The question here concerns GaAlN2 (P-4m2): what biaxial strain in the (001) plane brings its maximum zone-centre phonon frequency without LO shift to 674.4 cm⁻¹, give or take 3.0 cm⁻¹? Calculations with PBEsol, carried out in the unnamed plane-wave code, provide the answer. In answering it, we can draw only on calculations at -2, -1, 0, +1 and +2 %, the settings at which runs are possible.

The first run, at +2 %, gives 660.2 cm⁻¹.

With the first setting at the end of the range giving a value that is too low, there is only one direction left in which to look. The search therefore continues with +1 %, which yields 673.4 cm⁻¹. The result is close enough to the target value of 674.4 cm⁻¹ to fall within the tolerance, and the search is complete after two runs.